Dependence of the Fermi velocity of CoCu (WC type) on biaxial strain in the (10-10) plane

This section determines the biaxial strain in the (10-10) plane at which the Fermi velocity of CoCu (WC type) equals 3.125 ×10⁵ m/s to within 0.004 ×10⁵ m/s, using PBEsol calculations in Quantum ESPRESSO 7.5. Only the settings 0, +0.75, +1.5 and +2.25 % are accessible to the calculations.

A first calculation at +2.25 % gives 3.214 ×10⁵ m/s. The search began at an extreme of the available settings. The value obtained there was too high, which leaves only settings on one side. Of these, +1.5 % is taken next and gives 3.190 ×10⁵ m/s.

Linear estimation from the last two results places the target near -0.53 %. The closest setting available is 0 %, where the value is 3.126 ×10⁵ m/s. With this result inside the tolerance, the search ends.

The following table collects all runs described above, in chronological order.

| strain (%) | mean Fermi velocity (×10⁵ m/s) |
|---|---|
| 2.25 | 3.214 |
| 1.5 | 3.190 |
| 0 | 3.126 |